Finding a chosen shear modulus among crystals that contain nitrogen

Goal: among 16 crystals that contain nitrogen, find one with a shear modulus of 109.45 GPa (tolerance 4.00 GPa). Each candidate is calculated separately in MACE at the MACE-MPA-0 level. Known formation energy values for the candidates, from earlier calculations:

```
candidate           formation energy (eV/atom)
Ta3Nb3V2N8 (P3m1)                        −1.01
Ti2TaN3 (P-6m2)                          −1.34
ScIn2N3 (P-3m1)                          −0.47
ZrHf2Si2GeN8 (C2)                        −1.06
HfTa4NbC2N4 (P3m1)                       −0.81
Zr2TiN3 (P-3m1)                          −1.71
ScGa2N3 (Cm)                             −0.87
AlGaInN3 (Cmc2_1)                        −0.63
BaLi4N2 (I4_1/amd)                       −0.40
ZrHfTa2Nb2N6 (Cm)                        −1.31
YAl3P3N (Cm)                             −0.87
Hf4MoN5 (R-3m)                           −1.50
YScInN3 (Imm2)                           −1.11
GaInSbN (P3m1)                            0.07
Sc3InN4 (C2/m)                           −1.40
ZrNbSiN (R3m)                            −0.85
```

Earlier results for crystals that contain nitrogen show that those with a higher formation energy mostly have a lower shear modulus. This guides the choice. First candidate: AlGaInN3, with a shear modulus of 81.77 GPa. The result lies below the target. The next candidate therefore has a lower formation energy: ScGa2N3, at −0.87 eV/atom, which gives 61.01 GPa. Contrary to the guide, ScGa2N3 gives a result further from the target. The search goes on with the formation energy as a rough pointer only. To bring the value up, Ti2TaN3 is chosen (formation energy −1.34 eV/atom, lower). Result: 133.04 GPa. On a linear estimate, the required formation energy is about −1.19 eV/atom. The nearest remaining crystal, YScInN3 with −1.11 eV/atom, gives 105.81 GPa. This is the crystal that was looked for, so the search stops here.